The task is to find the biaxial strain in the (111) plane at which the mean nearest-neighbour distance of CuI (zinc blende) reaches 2.5529 Å, within 0.0010 Å. Calculations with PBEsol in VASP 6.6.1 answer it. Settings are fixed in advance. They are -2.25, -1.5, -0.75 and 0 %, and runs are possible at these only.

A first calculation at 0 % gives 2.5732 Å. So far the result is too high. Since stretching a crystal usually moves its atoms apart, the search moves to −1.5 %. That run gives 2.5587 Å. The last two runs suggest, on a straight line, a setting of about −2.10 %. The nearest available one is −2.25 %. At −2.25 %, the value is 2.5525 Å. The result meets the target of 2.5529 Å within the tolerance. The search stops after three runs.